From 12 films that contain barium, find one with an ionisation energy of 3.63 eV, to within 0.08 eV. Candidates are calculated singly with PBEsol in SIESTA 5.4.2. The band gap of each candidate is known from earlier calculations:

| candidate | crystal structure | film | band gap (eV) |
|---|---|---|---|
| BaSrH4(101) | P4/mmm | 14.1 Å | 1.106 |
| BaTlSiH(11-20) | P3m1 | 11.3 Å | 0.421 |
| BaHfAg2O4(010) | C2/m | 6.8 Å | 2.210 |
| BaZrS3(11-20) | P3m1 | 4.5 Å | 2.543 |
| Ba2Si(111) | antifluorite | 9.3 Å | 0.609 |
| Ba2TiO4(001) | I4/mmm | 20.2 Å | 1.757 |
| BaHCl(100) | P4/nmm | 10.9 Å | 3.679 |
| BaSrO4(100) | Pmn2_1 | 10.1 Å | 2.524 |
| BaTe(110) | rock salt | 4.9 Å | 2.945 |
| Ba3Sc2O6(101) | I4/mmm | 8.1 Å | 2.832 |
| Ba2ZrS4(100) | I4/mmm | 9.9 Å | 1.163 |
| BaSrZr2O6(100) | I-42m | 5.8 Å | 4.173 |

Among films that contain barium, a larger band gap has mostly gone with a higher ionisation energy in earlier results, so the search uses this as a guide.

The first candidate is BaZrS3(11-20), with an ionisation energy of 5.07 eV. The result lies above the target, so BaSrH4(101), whose band gap is smaller at 1.106 eV, is tried. It gives 3.60 eV. That matches the target of 3.63 eV, and the search stops after two runs.